At what pressure does the volume per atom of TeSe5 (C2) reach 29.8 Å³, within 0.3 Å³? This is determined by calculations with PBE in VASP. Only the settings 0, 1.5, 3 and 4.5 GPa are available for runs.

The initial run at 4.5 GPa gives a value of 24.2 Å³. The value obtained is too low. Physically, pressure lowers the volume per atom. The search accordingly proceeds to 1.5 GPa, with a result of 26.6 Å³. The direction was correct but the distance insufficient, so 0 GPa is tried next. It yields 29.8 Å³. The target is 29.8 Å³, and this result falls within the tolerance. The search ends after three runs.